At which share of Sn replaced by Y does the density of states near the Fermi level of AuSn (NiAs type) reach 0.390 states/eV per atom, within 0.004 states/eV per atom? I answer this with revTPSS calculations in VASP. Before these calculations, I relaxed the crystal structures with a different method, r2SCAN. You can choose among 0, 6.25, 12.5 and 25 %, since these are the settings at which runs can be done.

I begin with 25 %, which yields 0.430 states/eV per atom. My first run already used a setting at one end of the range, and its value came out too high. That leaves only settings on one side, so I try 12.5 % next. It gives 0.390 states/eV per atom. This meets the target of 0.390 states/eV per atom within the tolerance, and the search stops.